The question considered here is at which biaxial strain in the (001) plane the mean nearest-neighbour distance of BAs (zinc blende) reaches 2.097 Å, to within 0.002 Å. It is answered by calculations with PET-OMat-S in UPET. Only the settings 0, +1, +2 and +3 % are accessible to calculation.

The first run, at 0 %, gives 2.086 Å.

At this stage the result is too low. It is known that stretching a crystal usually moves its atoms apart, and the search therefore moves to +2 %, where the value is 2.107 Å.

A straight line through the last two runs reaches the target at about +1.0 %. The nearest available setting is +1 %, which gives 2.096 Å.

This result agrees with the target of 2.097 Å within the tolerance, and the search ends after three runs.